Finding a target bulk modulus among crystals of space group Imm2 that contain sulfur

We search 11 crystals of space group Imm2 that contain sulfur for a bulk modulus of 58 GPa within 1 GPa, running MACE-MPA-0 in MACE for one candidate after another. Earlier calculations give the following values of mean nearest-neighbour distance for the candidates.

```
candidate   mean nearest-neighbour distance (Å)
Mg2CdSe2S                                  2.53
MgZn2TeS2                                  2.45
Mn2CdSe2S                                  2.51
Zn2CdTeS2                                  2.47
CdHg2Se2S                                  2.64
HfPtSe2S2                                  2.49
Mg5TeSeS3                                  2.54
MgZn4S3O2                                  2.11
Mg2HgSe2S                                  2.57
Cd3TeSeS                                   2.68
Zn2Hg2PbS5                                 2.47
```

The choice of candidate follows a trend seen in earlier results for crystals of space group Imm2 that contain sulfur: a larger mean nearest-neighbour distance mostly comes with a lower bulk modulus.

We start with CdHg2Se2S. Its bulk modulus comes out as 41 GPa. The result is below the target. We move to a smaller mean nearest-neighbour distance and try MgZn2TeS2 (2.45 Å), which gives 51 GPa. Since the value is too low, we choose MgZn4S3O2, whose mean nearest-neighbour distance is smaller at 2.11 Å. The result is 78 GPa. The search ends here without a match. The results so far and the search rule put the wanted crystal at a mean nearest-neighbour distance between 2.11 Å and 2.45 Å, but none of the untried candidates falls in that range. The closest result was that of MgZn2TeS2, at 51 GPa.